Finding the strain along [100] under uniaxial stress at which Sr2TiRuO6 (P4/mmm) reaches a target uniaxial stress

Which strain along [100] under uniaxial stress gives Sr2TiRuO6 (P4/mmm) a uniaxial stress of 3.4 GPa, allowing 0.7 GPa? The answer comes from calculations with PBE, run in VASP. Runs can only be done at -3, -1.5, +1.5 and +3 %. Nothing in between is available.

The search begins at +3 %, with a result of 6.6 GPa. The value so far is too high. Since more stretching needs more tensile stress, the next run moves to -1.5 %, which gives -3.5 GPa. A straight line through the last two runs reaches the target at about +1.6 %. The nearest available setting is +1.5 %, which gives 3.4 GPa. That is close enough to the target of 3.4 GPa, so the search stops here after three runs.

Each run described in this section is given in the table, ordered by when it was made.

| strain (%) | uniaxial stress (GPa) |
|---|---|
| 3 | 6.6 |
| -1.5 | -3.5 |
| 1.5 | 3.4 |